We sought the share of Pd replaced by Pt at which the density of Pd (fcc) reached 18.727 g/cm³ to within 0.500 g/cm³, using PBE calculations in VASP 6.6.1. The available runs covered 0, 25, 50, 75 and 100 % and no other settings.

The search began at 100 %, with a result of 20.744 g/cm³.
With the first run at one end of the range and its value too high, the remaining settings all lay on one side. We ran 50 % next and obtained 16.264 g/cm³.
From a straight line through the last two points, the target lay at about 77 %. The run at 75 %, the nearest setting, gave 18.534 g/cm³.
This was within the tolerance, and the search ended after three runs.